### Finding a target ionisation energy among films that contain aluminium

The task: find, among 12 films that contain aluminium, one with an ionisation energy of 6.06 eV, to within 0.10 eV. Each candidate is calculated separately with LDA in VASP. The crystal structures were relaxed beforehand with PBE.

Here is the band gap for each candidate, taken from earlier calculations.

| candidate | crystal structure | film | band gap (eV) |
|---|---|---|---|
| YScAlN3(100) | C2/m | 14.4 Å | 0.92 |
| Al2InP3(11-20) | P3m1 | 8.0 Å | 1.37 |
| Al2O3(100) | C2/m | 5.8 Å | 4.05 |
| AlN(11-20) | wurtzite | 9.4 Å | 2.94 |
| ScAlN2(11-20) | P3m1 | 10.0 Å | 2.19 |
| Sc2AlN3(001) | Immm | 18.5 Å | 0.58 |
| Al2SeS(100) | Pmn2_1 | 9.4 Å | 0.99 |
| InAlN2(010) | Pmc2_1 | 11.6 Å | 0.88 |
| AlGa2As3(100) | I-4m2 | 10.2 Å | 0.76 |
| GaAlN2(11-20) | P3m1 | 7.9 Å | 1.99 |
| CsAlBr4(100) | Pnma | 12.6 Å | 4.10 |
| Al2AsP(11-20) | R3m | 7.9 Å | 1.21 |

Among films that contain aluminium, earlier results link band gap and ionisation energy: those with a larger band gap mostly have a higher ionisation energy. This helps us pick. The search begins with AlGa2As3(100), which gives 5.25 eV. Since the result is too low, we choose a crystal with a larger band gap. This is Al2InP3(11-20), at 1.37 eV. Its result is 5.77 eV. A straight line through the last two results puts the target at a band gap of about 1.71 eV. Of the remaining candidates, GaAlN2(11-20) comes nearest (1.99 eV). It gives 6.00 eV. So this is the crystal we were looking for.